Using PET-MAD-S 1.6 in UPET, I searched for the biaxial strain in the (110) plane at which Nb8Ni2SiSn (P422) has a mean nearest-neighbour distance of 2.591 Å, within 0.001 Å. Calculations are possible at 0, +0.75, +1.5 and +2.25 % only, and at no other setting.

At 0 %, the first run gives 2.584 Å. The current value is too low. From physics, stretching a crystal usually moves its atoms apart. The next setting is therefore +1.5 %, and there the value is 2.598 Å. A straight line through the last two runs reaches the target at about +0.75 %. The nearest setting available is +0.75 %, which gives 2.591 Å. That result lies close enough to the target of 2.591 Å, and the search stops after three runs.